The question here is at which pressure the lattice parameter a of Si3N4 (P6_3/m) reaches 7.55 Å, within 0.01 Å. Calculations with SevenNet-l3i5 in SevenNet 0.13.0 answer it. Keep in mind that we can only run the calculations at 0, 5, 10 and 15 GPa, so the answer has to be one of those settings.

I started at 0 GPa, which gives 7.66 Å. The current result is too high, and pressure usually shortens the lattice parameters. Putting those two together, the next setting to try was 10 GPa. It gave 7.55 Å. That is close enough to 7.55 Å, so no further runs were needed.